## A search over indium-doped crystals for a given substitution energy

Using PET-OMat-S in UPET, the substitution energy of 14 indium-doped crystals is calculated one at a time until one comes to 1.8 eV, within 0.1 eV. Here is the distance to the site's neighbours of each candidate, as known from earlier calculations:

```
candidate   crystal structure                                                                defect  mean distance to neighbours (Å)
TaN                  P6_3/mmc                                            In-doped, cell of 32 atoms                           2.3677
SiSn3O8                  Cmmm                                            In-doped, cell of 24 atoms                           2.1477
TaSiC2                   P3m1  In-doped, +1.5% biaxial strain in the (0001) plane, cell of 32 atoms                           2.2352
CoNiSi4                  R-3m                                            In-doped, cell of 24 atoms                           2.4755
SiGe5Sn2                 P3m1                                            In-doped, cell of 32 atoms                           2.6070
MgSnO3                    R-3                                            In-doped, cell of 40 atoms                           2.2097
WSi2                   I4/mmm                                            In-doped, cell of 27 atoms                           2.7179
Al3CuAg                  P3m1                                            In-doped, cell of 30 atoms                           2.9100
Li3Mg3Ag2                Amm2                                            In-doped, cell of 32 atoms                           3.0068
Nb2AlC               P6_3/mmc                                            In-doped, cell of 32 atoms                           3.0454
HfGeO4                   Cmmm                                            In-doped, cell of 24 atoms                           2.1820
Sn3Pb3Se5S               P3m1                                            In-doped, cell of 48 atoms                           3.0356
Si2GeSnC2                P3m1                                            In-doped, cell of 36 atoms                           2.2054
Si7Ge                      Cm                                            In-doped, cell of 32 atoms                           2.5319
```

The choice was guided by earlier results for indium-doped crystals, where those with a larger distance to the site's neighbours mostly had a lower substitution energy. First came In-doped Si2GeSnC2. Its substitution energy came out at 1.5 eV. Since the result is below the target, I moved to a smaller distance to the site's neighbours and took In-doped SiSn3O8 (2.1477 Å), which gave 1.8 eV. Since that is close enough to 1.8 eV, this crystal is the one the search was meant to find, and the search ends after two runs.